## Which biaxial strain in the (001) plane brings Sc2Al3InN6 (Amm2) to the wanted mean nearest-neighbour distance

Here is how I looked for the biaxial strain in the (001) plane that brings the mean nearest-neighbour distance of Sc2Al3InN6 (Amm2) to 2.0482 Å, within 0.0020 Å. All runs used PBE in VASP 6.6.1. Only -2, -1, 0, +1 and +2 % are available as settings for these runs.

Starting at 0 %, the calculation gave 2.0593 Å.
The value was above the target, so I added a run at +2 % to see the direction. That gave 2.0351 Å.
The last two runs, joined by a straight line, point to roughly +0.9 %. I used +1 %, the closest available, and it gave 2.0472 Å.
Since that falls inside the tolerance, no further runs were needed. In total it took three runs.